For Pd8SiPb3 (P-6m2), the pressure giving a density of 11.9 g/cm³ within 0.1 g/cm³ is located with PET-MAD-S 1.6 calculations in UPET. Runs exist for 0, 4, 8 and 12 GPa and for no other setting.

Starting at 8 GPa, the result is 12.7 g/cm³. The result is too high. It is known that pressure raises the density, which points to 0 GPa. The run at 0 GPa gives 12.0 g/cm³. The result matches the target of 11.9 g/cm³ within tolerance, and no further runs are needed.